**Screening crystals that contain sulfur for a given bulk modulus**

Sought: a crystal among 11 crystals that contain sulfur with a bulk modulus of 28.94 GPa, to within 2.00 GPa. Calculations use MACE-MPA-0+D3(BJ) in MACE, one candidate after another. Earlier calculations supply the volume per atom for all candidates, which are listed here.

```
candidate	volume per atom (Å³)
Zn5CdTe2S4 (Cm)	22.864
MgS (rock salt)	16.993
Ga4CdSb4S (R3m)	28.062
Zr3Hf3SN6O2 (Cm)	12.645
Sb4Te3S3 (C2/m)	28.638
CdHgS2 (Cm)	25.718
TiPtS4 (P2/m)	18.823
Ga8Te2Se5S (Pm)	25.696
VCu3Se3S (R3m)	20.172
Bi4Se3SCl4 (Pm)	27.498
Na3SbS4 (I-43m)	22.216
```

Within crystals that contain sulfur, volume per atom and bulk modulus mostly move in opposite directions in earlier results, with a larger volume per atom giving a lower bulk modulus. This guides which candidate comes next.

The first candidate is Ga4CdSb4S, and its bulk modulus comes out as 53.68 GPa.

Too high, so the search moves to a larger volume per atom. Sb4Te3S3, at 28.638 Å³, gives 28.25 GPa.

Its result matches the target of 28.94 GPa within the tolerance, and the search stops after two runs.